Our goal here is a band gap of 2.97 eV for MgS (rock salt), within 0.01 eV. We vary the biaxial strain in the (111) plane and calculate each setting with RPBE in GPAW. The structures we start from come out of an earlier relaxation with PBEsol, not with the method used here. Here the calculations cover 0, +0.75, +1.5 and +2.25 % and no other settings.

At +2.25 %, our first calculation gives 2.68 eV. Starting at an end of the range, we get a value that is too low. That leaves one direction to search in. +1.5 % comes next and gives 2.78 eV.

A straight line through the last two runs hits the target at about +0.07 %. The nearest setting we can use is 0 %, and it gives 2.97 eV. That falls inside the tolerance around the target, and we are done after three runs.